The question is which of 14 crystals of three elements reaches a mean nearest-neighbour distance of 2.68 Å to within 0.03 Å. Candidates are calculated one after another with LDA in VASP. Below is the known mean atomic mass of every candidate.

| candidate | structure | mean atomic mass (u) |
|---|---|---|
| MnZn2Ni | P4/mmm | 61.10 |
| HfTiC2 | R3m | 62.59 |
| MnAlNi2 | Heusler | 49.83 |
| NbAlCo2 | P4/mmm | 59.44 |
| Nb3WO8 | C222 | 49.21 |
| TiTaN2 | P-6m2 | 64.21 |
| Mg3ZnS4 | P4/mmm | 33.32 |
| In4As3N | Amm2 | 87.26 |
| W2MoO9 | P4/mmm | 50.64 |
| Hf3Ta2Ga3 | P6_3/mcm | 138.32 |
| Al3Ru3W2 | P-6m2 | 93.98 |
| NaNbO3 | Pnma | 32.78 |
| HfHg2Se4 | I-4 | 127.94 |
| Fe4Si3Sn | R3 | 53.29 |

The choice is guided by earlier results for crystals of three elements: in most of them, a higher mean atomic mass is accompanied by a larger mean nearest-neighbour distance. First to be calculated is Al3Ru3W2, with 2.64 Å. Below target. Next: HfHg2Se4, higher mean atomic mass (127.94 u). Result: 2.55 Å. The result for HfHg2Se4 moved away from the target, contrary to the working rule, so the mean atomic mass is not all that counts. The search continues. Since the value lies below the target, Hf3Ta2Ga3 is chosen for its higher mean atomic mass of 138.32 u. Its result is 2.69 Å. This crystal meets the target of 2.68 Å, which concludes the search after three runs.